To find the share of Mg replaced by Li at which the lattice parameter b of MgAl (P2/m) is 2.9656 Å, within 0.0020 Å, I ran a series of calculations with PET-OMAD-S in UPET. The settings open to us are 0, 5.56, 8.33 and 16.67 %, and no other values can be run.

My starting point was 0 %, and the result there was 3.0136 Å. Because the run at the end of the range already gave too high a value, the remaining candidates all lay on one side of it. Of those, 5.56 % was next, and it gave 3.0088 Å. That step went the right way but not far enough, so I went further on to 16.67 %, which gave 2.9656 Å. Since this lies within the tolerance, the search was complete after three runs.